We search for the strain along [100] under uniaxial stress at which the density of Sr3Ti2SnO9 (P4/mmm) reaches 5.417 g/cm³ within 0.007 g/cm³, computing each run with MACE-MPA-0 in MACE 0.3.16. Runs are possible only at -2.4, -1.2, 0, +1.2 and +2.4 %, and the search therefore stays within this set.

Starting at +1.2 %, we find 5.346 g/cm³. So far the value is too low. We know that stretching a crystal usually lowers its density. The next run therefore uses 0 % and returns 5.380 g/cm³. A straight line through the two latest runs points to about -1.3 %. The closest available setting, -1.2 %, returns 5.414 g/cm³. With this result inside the tolerance around the target of 5.417 g/cm³, the search concludes after three runs.